### Finding among crystals of three elements a crystal with a target minimum direct gap

We searched among 12 crystals of three elements for one with a minimum direct gap of 2.602 eV, within 0.200 eV, calculating the minimum direct gap of one candidate at a time with HSE06 in the unnamed code. The calculations started from structures that had been relaxed with r2SCAN. The mean atomic mass of each candidate was already known and was listed in the table below.

```
candidate,mean atomic mass (u)
Li2GeF6 (P321),22.28
MgCdO2 (P4/nmm),42.18
SiGe2C3 (P3m1),34.90
SiPbO3 (cubic perovskite),56.66
MgSO4 (Cmcm),20.06
B4AsP3 (R3m),26.39
ZnSnAs2 (I-42d),83.48
Zn3BeTe4 (P-43m),89.44
LuAlO3 (R-3c),49.99
MgZn2O3 (P3m1),33.84
La3NbO7 (Cmcm),56.51
LiIO3 (P6_3),36.37
```

Earlier data on crystals of three elements showed a higher mean atomic mass mostly paired with a smaller minimum direct gap. The next candidate was chosen with this in mind.

The first candidate was LiIO3, whose minimum direct gap came out as 5.329 eV. Being too high, the result led to the choice of SiPbO3, a crystal with a higher mean atomic mass of 56.66 u, which yielded 4.266 eV. Treating the last two results as lying on a straight line suggested a mean atomic mass of about 88.42 u, so Zn3BeTe4, with 89.44 u, was calculated next, yielding 2.729 eV. This crystal met the target within the tolerance, and the search ended after three runs.